# Setting thickness of a hydrogen-capped film with (001) faces so that Ge (diamond) has the wanted ionisation energy

Question: at which thickness of a hydrogen-capped film with (001) faces does the ionisation energy of Ge (diamond) reach 4.37 eV, within 0.04 eV? Answered with PBEsol calculations in Quantum ESPRESSO. Only the settings 4.3, 10, 15.6 and 21.3 Å are open for runs.

Starting at 10 Å, the result is 4.71 eV. Too high. One run does not show which way to go, so a second run is made at 15.6 Å: 4.49 eV. Still short of the target. Going further, to 21.3 Å, gives 4.39 eV. This meets the target within the tolerance, and no further runs are needed.

Runs, in the order made:

| thickness (Å) | ionisation energy (eV) |
|---|---|
| 10 | 4.71 |
| 15.6 | 4.49 |
| 21.3 | 4.39 |